To find the strain along [001] under uniaxial stress that brings the volume per atom of SrSnO3 (cubic perovskite) to 13.977 Å³ (tolerance 0.020 Å³), we ran a series of PBE calculations in Quantum ESPRESSO 7.5. Only the settings -2, -1, 0, +1 and +2 % are accessible in the present set of runs.

A first calculation at 0 % results in 13.804 Å³. At this stage the result was too low. It is known that stretching a crystal usually gives it more volume, so +2 % was chosen next, giving 13.966 Å³. This lies within the tolerance, and the search for 13.977 Å³ ended after two runs.